The biaxial strain in the (001) plane is sought at which the band gap of Ba2TiPbO6 (Fm-3m) comes to 0.88 eV (tolerance 0.02 eV). Method: vdW-DF-C09 in SIESTA 5.4.2. Runs are possible only at 0, +1, +2 and +3 %.

A first run at 0 % yields 1.19 eV. With the extreme setting the value is too high, which leaves settings on one side only. +2 % comes next and gives 0.93 eV. Going on in the same direction, the run at +3 % gives 0.81 eV. Result: no setting found. 0.88 eV falls between the values for +2 % and +3 %. Closest: +2 % (0.93 eV). Straight-line estimate: about +2.4 %.